Search among crystals of space group Cc that contain fluorine for a given volume per atom

Target: a volume per atom of 11.5 Å³, within 0.2 Å³, among 11 crystals of space group Cc that contain fluorine. Each candidate is calculated in turn with PBE+U in VASP.

Known in advance for all candidates is the mean atomic mass, given in the following table.

| candidate | mean atomic mass (u) |
|---|---|
| Ba2MnOF6 | 45.96 |
| NaBe3CoF9 | 20.00 |
| CaLiMnF6 | 23.99 |
| ZnCdFeF6 | 38.62 |
| KZn3CoF9 | 33.23 |
| SrLiMnF6 | 29.28 |
| MnAgPtF6 | 52.43 |
| LiV2O2F3 | 24.73 |
| Li4VO4F | 16.17 |
| Fe3AgF10 | 33.24 |
| BaLiMnF6 | 34.80 |

Earlier results for crystals of space group Cc that contain fluorine show that those with a higher mean atomic mass mostly have a larger volume per atom. This was used to guide the choice.

First candidate: CaLiMnF6. Result: 12.9 Å³.

Since the last value exceeds the target, a candidate with a lower mean atomic mass is chosen. Li4VO4F (16.17 u) gives 11.5 Å³.

This crystal is the one sought, and the search ends.